The candidates are 14 films with (11-20) faces. The goal is an electron affinity of 3.3 eV, within 0.1 eV. Each candidate is calculated separately with LAK in VASP 6.6.1. Structure relaxation was done in a separate step with r2SCAN.

The following table lists the band gap of each candidate. These values come from earlier calculations.

| candidate | crystal structure | film | band gap (eV) |
|---|---|---|---|
| Cd2TeS(11-20) | R3m | 8.7 Å | 1.903 |
| RbYS2(11-20) | R-3m | 4.1 Å | 3.429 |
| GeTe(11-20) | R3m | 8.4 Å | 0.764 |
| NaInSe2(11-20) | R-3m | 7.9 Å | 2.519 |
| ZnHgSe2(11-20) | P3m1 | 8.3 Å | 1.695 |
| Al3AsPN(11-20) | P3m1 | 7.3 Å | 1.906 |
| LaYO3(11-20) | P-3m1 | 7.5 Å | 3.145 |
| CdHgSeS(11-20) | P3m1 | 8.5 Å | 1.675 |
| MgCdSe2(11-20) | R-3m | 3.9 Å | 1.711 |
| MgCdS2(11-20) | R-3m | 15.2 Å | 1.477 |
| GaInAs2(11-20) | P3m1 | 8.3 Å | 1.704 |
| AlInSbP(11-20) | P3m1 | 4.2 Å | 2.041 |
| ZnHgS2(11-20) | R3m | 7.9 Å | 1.922 |
| GaIn4As5(11-20) | R3m | 6.4 Å | 0.829 |

The choice of candidates is guided by earlier results for films with (11-20) faces. In these, the electron affinity is mostly smaller when the band gap is larger. The search begins with Al3AsPN(11-20), which gives an electron affinity of 3.6 eV. Since the value is too high, the next crystal needs a larger band gap. AlInSbP(11-20) has a band gap of 2.041 eV. Its calculated value is 3.5 eV. The value is too high. LaYO3(11-20) is calculated next, because its band gap of 3.145 eV is larger. The result is 1.2 eV. The value is too low. NaInSe2(11-20) is calculated next, because its band gap of 2.519 eV is smaller. The result is 3.2 eV. This crystal is the one that was looked for. The search ends here.